### Screening films with (110) faces for a target ionisation energy

Sought is the one among 10 films with (110) faces whose ionisation energy equals 4.911 eV within 0.080 eV. Each candidate is calculated in turn with WC using PySCF 2.15.1. With PBE, the crystal structures had been relaxed prior to the calculations reported here.

For each candidate, earlier calculations provide the band gap:

| candidate | crystal structure | film | band gap (eV) |
|---|---|---|---|
| InAs(110) | zinc blende | 13.1 Å | 0.4 |
| In3SbP2(110) | – | 13 Å, Sb at the surface | 0.3 |
| Li2S(110) | antifluorite | 6.1 Å | 3.2 |
| InP(110) | – | 13 Å, P at the surface | 0.9 |
| CsKSnCl6(110) | F-43m | 3.7 Å | 2.9 |
| ZnSe(110) | – | 12 Å, Se at the surface | 1.6 |
| Zn3Se2S(110) | – | 12 Å, S at the surface | 1.5 |
| PbTe(110) | rock salt | 4.6 Å | 1.1 |
| Zn3TeSe2(110) | – | 12 Å, Te at the surface | 1.3 |
| BN(110) | zinc blende | 9.0 Å | 2.3 |

Since earlier results for films with (110) faces show a higher ionisation energy mostly where the band gap is larger, the candidates are chosen with this in mind.

First comes Zn3Se2S(110), whose ionisation energy comes out as 5.615 eV. For InP(110), chosen for its smaller band gap of 0.9 eV after a result that was too high, the calculation gives 5.250 eV. A straight line through the last two results puts the target at a band gap of about 0.3 eV. Of the candidates left, In3SbP2(110) comes nearest (0.3 eV), and it gives 4.292 eV. Next is InAs(110), with a band gap of 0.4 eV, closest among the remaining candidates to the estimate of 0.7 eV from a straight line through the last two results. It gives 4.860 eV. Since the result falls within the tolerance of the target, this crystal is the answer and the search ends.